For GeSnO4 (Pmn2_1), the strain along [100] under uniaxial stress is sought at which the band gap equals 2.697 eV within a tolerance of 0.020 eV. The band gap is calculated with GLLB-SC using GPAW. Structural relaxation had been performed separately, with PBEsol, before the values reported here were computed. Calculations are available only at 0, +1.5, +3 and +4.5 %.

Starting at +4.5 %, the calculation gives 2.595 eV. A value that is too low at the very edge of the range leaves only one direction open. Accordingly, +1.5 % is tried next, with a result of 2.804 eV. A straight line through the two most recent results suggests the target near +3.0 %. The closest available setting is at +3 %, and there the value is 2.696 eV. This is within the tolerance of the target, and the search ends here.